Among 12 crystals of space group P-43m, one with a shear modulus of 6.97 GPa, to within 1.00 GPa, is sought. Each candidate is calculated in turn with CHGNet 0.3.0 in the chgnet package.

Earlier calculations give the mean nearest-neighbour distance for every candidate, as listed below.

| candidate | mean nearest-neighbour distance (Å) |
|---|---|
| Si3GeC4 | 1.9095 |
| ZnCd3Te4 | 2.7597 |
| ZnCd3S4 | 2.4569 |
| Ga4Sb3As | 2.5873 |
| Ga4As3P | 2.4160 |
| Ge7Sn | 2.5243 |
| ZnCd3Se4 | 2.5689 |
| Ga4As3N | 2.2112 |
| Ga3InAs4 | 2.5294 |
| Al3InP4 | 2.4066 |
| AlIn3P4 | 2.4582 |
| SiGe3C4 | 1.9373 |

Among crystals of space group P-43m, a larger mean nearest-neighbour distance has mostly gone with a lower shear modulus in earlier results. The search uses this to pick the next candidate. A first calculation for ZnCd3S4 yields 10.87 GPa. The result exceeds the target. Ge7Sn, whose mean nearest-neighbour distance is larger at 2.5243 Å, follows and gives 3.95 GPa. With the value too low, the next candidate is AlIn3P4, with a smaller mean nearest-neighbour distance (2.4582 Å). It yields 7.67 GPa. This crystal satisfies the target, and no further candidates are needed.